### Search for the biaxial strain in the (001) plane that gives TiMo (Cmmm) the wanted density of states near the Fermi level

For TiMo (Cmmm), the biaxial strain in the (001) plane was sought at which the calculated density of states near the Fermi level equals 1.130 states/eV per atom within 0.006 states/eV per atom. All runs used LDA in Quantum ESPRESSO. At -1.5, -0.75, 0, +0.75 and +1.5 %, and at no other setting, runs could be performed.

Starting at 0 %, the calculation yields 1.064 states/eV per atom. This is below the target, and since a single run does not show which direction to take, a second run follows at -1.5 %, giving 1.132 states/eV per atom.

With this value inside the tolerance, the search is complete. Between the runs, interpolation gives about -1.456 % as the setting for exactly 1.130 states/eV per atom.